Looking through crystals that contain magnesium for a given band gap

The question is which of 11 crystals that contain magnesium has a band gap of 1.0 eV, within 0.1 eV. We calculate the band gap with revPBE in FLEUR MaX-R8.1, one candidate at a time. Just so it's clear, the relaxation of the structures was done earlier, with PBEsol. For each candidate the mean atomic mass is already available, as listed below.

```
candidate    structure  mean atomic mass (u)
MgTe2             Pa-3                    93
MgHg3       Cu3Au type                   157
Mg3ZnO4           Cmmm                    25
MgHgS2           P-4m2                    72
MgAu3       Cu3Au type                   154
BaCaY2Mg8         P3m1                    46
Mg2HgTe2S         P3m1                    89
CaYMg4           P-6m2                    38
Mg4HfN4          P-43m                    37
MgO        zinc blende                    20
MgH2            rutile                     9
```

We can lean on what is known for crystals that contain magnesium. There, those with a higher mean atomic mass have mostly shown a smaller band gap, and this guides the choice.

1. We start with MgHgS2, and its band gap comes out at 1.3 eV.
2. Since that's too high, we look for a higher mean atomic mass. For MgTe2 the mean atomic mass is 93 u, and the result is 1.1 eV.

This is close enough to the target of 1.0 eV, so the search can stop with this crystal.